We look for the biaxial strain in the (001) plane that gives AlB2N3 (Cm) a density of 2.833 g/cm³, within 0.006 g/cm³. Each run is an LDA calculation in SIESTA 5.4.2. Runs were possible at a fixed set of settings only. These were -2.4, -1.2, 0, +1.2 and +2.4 %.

The search begins at 0 %, with a result of 2.865 g/cm³. It is known that stretching a crystal usually lowers its density. With the value too high, the search turns to +2.4 %. The result there is 2.800 g/cm³. Fitting a straight line to the last two runs gives about +1.2 %. So the next run is at +1.2 %. It gives 2.834 g/cm³. The value is within the tolerance. No further runs are needed.